# Target band gap within crystals that contain gallium

Calculations with PBE in CP2K 2026.2, one candidate at a time, look for a band gap of 1.527 eV within 0.060 eV among 11 crystals that contain gallium.

Known volumes per atom of the candidates, taken from earlier calculations, are listed below.

| candidate | structure | volume per atom (Å³) |
|---|---|---|
| YScTa2Ga4As4 | C222 | 18.00 |
| Al3GaSe6 | R3 | 21.54 |
| NbGaGeC | R3m | 17.62 |
| Sc3GaIn2N6 | R3 | 14.59 |
| Ga2CS | R3m | 16.72 |
| AlGaIn6Sb4As4 | Pm | 31.68 |
| GaIn4As4P | I-4m2 | 28.05 |
| LuAlGa2S6 | R3 | 19.88 |
| La2AlGa3Ni2 | Amm2 | 20.40 |
| LiGaS2 | R-3m | 16.90 |
| Al3GaS6 | R3 | 17.88 |

The search is guided by earlier results for crystals that contain gallium: where the volume per atom is larger, the band gap is mostly smaller.

The first candidate, AlGaIn6Sb4As4, gives 0.000 eV. Since the result falls short, the next pick has a smaller volume per atom: La2AlGa3Ni2 at 20.40 Å³, yielding 0.000 eV. Since the target is undershot, the next candidate is Ga2CS, whose volume per atom is smaller at 16.72 Å³, and it returns 0.918 eV. Below the target, so a smaller volume per atom is tried next. Sc3GaIn2N6, at 14.59 Å³, gives 1.537 eV. This crystal is the one looked for, and the search ends here.